There are 12 crystals that contain arsenic to choose from. We want one with a maximum zone-centre phonon frequency without LO shift of 336.6 cm⁻¹, give or take 10.0 cm⁻¹. Each candidate is calculated in turn with PET-OMat-S in UPET. The bulk modulus of every candidate is already known from earlier calculations. Here they are.

| candidate | structure | bulk modulus (GPa) |
|---|---|---|
| InBAsP | Pmm2 | 81.02 |
| Al5GaAs3N3 | P3m1 | 92.53 |
| CuAuAs | P4/nmm | 100.82 |
| In7As5P2 | R3m | 50.66 |
| Ga3In2As5 | C2 | 54.14 |
| GaInSbAs | Pmm2 | 45.22 |
| Ga4In2As3P3 | P3m1 | 59.95 |
| Al2Ga3As2P3 | R3m | 71.03 |
| GaAuAsP | Pmm2 | 68.06 |
| AlInTlAs3 | Cm | 49.55 |
| Ag3AsSe4 | I-42m | 44.50 |
| GaIn2Sb2As | Pmn2_1 | 42.61 |

For crystals that contain arsenic, earlier results point one way. When the bulk modulus is higher, the maximum zone-centre phonon frequency without LO shift is mostly higher too. That helps decide which candidate to try.

We start with In7As5P2. The result is 299.0 cm⁻¹. That is too low. So the next crystal should have a higher bulk modulus. We pick Ga3In2As5, with 54.14 GPa. It gives 241.0 cm⁻¹. Ga3In2As5 breaks the rule of thumb. Its result is further from the target. Other things besides the bulk modulus matter. The search continues. To bring the value up, we need a higher bulk modulus. GaAuAsP has 68.06 GPa and gives 327.0 cm⁻¹. This is the crystal the search was looking for.